Goal: the biaxial strain in the (001) plane at which the minimum direct gap of AlB2N3 (Cm) reaches 4.92 eV, within 0.05 eV. Calculations with HSE06@PBE in GPAW 26.7.0 answer this. Before these calculations, all structures had been relaxed with rev-vdW-DF2. At present, runs can be done only at -2.4, -1.2, 0, +1.2 and +2.4 %.

Starting at 0 % gives 4.83 eV. This falls short of the target. To learn the direction, we run at +2.4 % and get 4.56 eV. The last two runs, joined by a straight line, point to about −0.8 %. The nearest setting available is −1.2 %, which gives 5.07 eV. Outcome: no suitable setting. The results for the neighbours −1.2 % and 0 % enclose 4.92 eV, both outside the tolerance. 0 % is closest, giving 4.83 eV. The line through both results meets the target at roughly −0.4 %.

The runs described above are collected below in the order they were carried out.

```
strain (%),minimum direct gap (eV)
0,4.83
2.4,4.56
-1.2,5.07
```